The question is which of 14 crystals of four elements has a maximum zone-centre phonon frequency without LO shift of 2595.4 cm⁻¹, within 20.0 cm⁻¹. It is answered by calculating the maximum zone-centre phonon frequency without LO shift of the candidates one by one, with PET-OMat-S in UPET.

Before the search is started, the known values of mean nearest-neighbour distance for the candidates are listed, taken from earlier calculations.

```
candidate    structure  mean nearest-neighbour distance (Å)
NbAlSn2O6       P4/mmm                               2.0856
SnPb2Te2Se       P-3m1                               3.1664
Ti2V2CN          I-4m2                               1.9983
Ti2W2Si3Ge        Pmm2                               2.6213
CuAgAs2Te2      Pmn2_1                               2.5339
Ba2TaInO6        Fm-3m                               2.2182
CrMoCN           P-6m2                               2.0777
ZrInCoAu          P4mm                               2.7943
InNiCuPd         F-43m                               2.6686
Ga3In2SbAs4         Cm                               2.5443
Ta2Nb3CN4         Amm2                               2.2377
Al3NiRhRu         P4mm                               2.5478
TaAlW2Mo4         R-3m                               2.7277
NaLiH2S2          Pccm                               1.7945
```

For crystals of four elements, the mean nearest-neighbour distance and the maximum zone-centre phonon frequency without LO shift have mostly moved in opposite directions in earlier results: a larger mean nearest-neighbour distance went with a lower maximum zone-centre phonon frequency without LO shift. The next candidate is chosen on this basis. The search is started with CrMoCN. Its maximum zone-centre phonon frequency without LO shift comes out as 712.9 cm⁻¹. This result is too low, so a crystal with a smaller mean nearest-neighbour distance is chosen next: NaLiH2S2, whose mean nearest-neighbour distance is 1.7945 Å. It gives 2597.2 cm⁻¹. With this crystal the target is reached, so no further candidates need to be calculated.